We sought the biaxial strain in the (001) plane at which the maximum atomic spin moment of Sr3NbRu2O9 (Cmmm) reaches 1.022 μB within 0.010 μB, using PBE calculations in VASP. Calculations are available only at the following settings: -2, -1, 0, +1 and +2 %.

The search started at +2 % with a result of 0.842 μB. The first run used the extreme setting and returned a value that was too low. This left settings on a single side of it, of which 0 % was tried next. The result was 1.045 μB.

The runs at 0 % and +2 % enclose the target, and the next run, at +1 %, gives 0.980 μB. Neither 0 % nor +1 %, although adjacent and bracketing the target of 1.022 μB, yields a result within the tolerance. The closest is obtained with 0 %, at 1.045 μB. A linear estimate between the two results gives about +0.4 % for the point at which the target would be met.